At which biaxial strain in the (001) plane does the mean nearest-neighbour distance of TiNbAl2Ru4 (P4/mmm) reach 2.699 Å? We allow a tolerance of 0.002 Å and find the answer with vdW-DF calculations in SIESTA. We cannot choose any setting we like here. The only ones we can run are -2, -1, 0, +1 and +2 %.

Our first calculation is at 0 %, and the result is 2.686 Å. Let us use what we know from physics. The current value is too low, and stretching a crystal usually moves its atoms apart. That points us toward +2 %, and the calculation gives 2.710 Å. If we draw a straight line through the last two results, it meets the target at roughly +1.1 %. We take the closest available setting, +1 %, and get 2.698 Å. This is within the tolerance, so we stop. In total the search needed three runs.